For Sc2InN3 (P-3m1), the biaxial strain in the (10-10) plane giving a minimum optical phonon frequency of 83.58 cm⁻¹ within 0.70 cm⁻¹ is searched for, using r2SCAN as implemented in the unnamed plane-wave code. The settings considered here are restricted to -2, -1, 0, +1 and +2 %.

An initial run is made at +2 % and results in 69.72 cm⁻¹. The first calculation used the setting at one end of the range and gave a value below the target. The search was accordingly restricted to the remaining side, where 0 % yielded 79.94 cm⁻¹.

A straight line through the last two runs reaches the target at about -0.7 %. The nearest available setting, -1 %, gives 81.55 cm⁻¹. From a straight line through the two most recent results, the target is expected at about -2.3 %. The run is made at -2 %, the nearest available setting, and gives 83.28 cm⁻¹. The result is therefore sufficiently close to the target of 83.58 cm⁻¹, and no further runs were needed.

The following table gathers every run reported here, in order of execution.

| strain (%) | min. optical phonon at Γ (cm⁻¹) |
|---|---|
| 2 | 69.72 |
| 0 | 79.94 |
| -1 | 81.55 |
| -2 | 83.28 |